# Screening crystals of four elements for a chosen band gap

Let us find, among 15 crystals of four elements, one whose band gap is 4.5 eV within 0.2 eV. We calculate the candidates one by one with PBEsol in CP2K 2026.2. All crystal structures were first relaxed with r2SCAN, and the calculations were then done on those structures.

Each candidate's mean atomic mass is known in advance and listed here.

\begin{tabular}{lrr}
\hline
candidate & structure & mean atomic mass (u) \\
\hline
YScTa2O8 & C2 & 52.0 \\
Y2SiGeO7 & Cm & 35.5 \\
LuScAl2S6 & P2\_1/c & 46.6 \\
BaSrPt2O6 & P-6m2 & 71.1 \\
NaScSn2O6 & P4/mmm & 40.1 \\
Na2TaNbO6 & Fm-3m & 41.6 \\
YScNb2O8 & P2 & 37.3 \\
TaWCN & Pm & 97.7 \\
HfTaNb2O8 & Pmmm & 56.1 \\
Ba2HfRuO6 & P4/mmm & 65.0 \\
Ag2AuPdSn2 & P4/nmm & 126.1 \\
Hf2NbVN4 & P-6m2 & 69.6 \\
Ba2AlOsSe6 & Fm-3m & 96.6 \\
Hf2Ti4C3N3 & Cm & 52.2 \\
Sr3HfTi2O9 & P-3m1 & 45.4 \\
\hline
\end{tabular}

For crystals of four elements, earlier results show the mean atomic mass and the band gap mostly moving in opposite directions, so a higher mean atomic mass suggests a smaller band gap. That guides our choice.

The first candidate is BaSrPt2O6. Its band gap comes out as 1.6 eV. This is too low, so a crystal with a lower mean atomic mass is chosen next: Y2SiGeO7, with a mean atomic mass of 35.5 u. It gives 4.4 eV. This crystal meets the target, and we have found it after two runs.